# Finding the right pressure for a chosen volume per atom in V (bcc)

At which pressure does the volume per atom of V (bcc) reach 12.544 Å³, to within 0.040 Å³? Calculations with LDA in SIESTA 5.4.2 can answer that. Runs are possible at 0, 3, 6 and 12 GPa, and at no other settings.

At 0 GPa, the starting point, the result is 12.662 Å³. It is well established that pressure lowers the volume per atom. Given that the current value is too high, 6 GPa is the natural next choice, and it yields 12.309 Å³. The last two points, joined by a straight line, suggest about 2.0 GPa. Taking the nearest setting, 3 GPa, the result is 12.464 Å³. Neither 0 GPa nor 3 GPa lands within the tolerance, although these neighbouring settings give results on either side of 12.544 Å³. The nearer one is 3 GPa, with 12.464 Å³. Interpolating in a straight line, the target would be reached at about 1.8 GPa.

All the runs mentioned so far appear in the table below, listed in the order in which they were made.

| pressure (GPa) | volume per atom (Å³) |
|---|---|
| 0 | 12.662 |
| 6 | 12.309 |
| 3 | 12.464 |